We want the mean nearest-neighbour distance of HfSiO4 (I4_1/amd) at 1.7172 Å, within 0.0006 Å. Calculations with PBEsol in Quantum ESPRESSO tell us which thickness of a film with (110) faces achieves this. We restrict the search to 4.6, 7, 9.3 and 11.6 Å, since these are the only settings at which a run is possible.

We begin at 4.6 Å, which gives 1.7273 Å. Our first choice is the setting at one end of the range, and the result is too high. Only one side is left to search. We continue with 7 Å, which gives 1.7214 Å.

That brings us closer without reaching the target. We go further, to 11.6 Å, which gives 1.7161 Å. Between 7 Å and 11.6 Å the value crosses the target, so 9.3 Å comes next. It yields 1.7175 Å. This is within the tolerance, so the search stops here.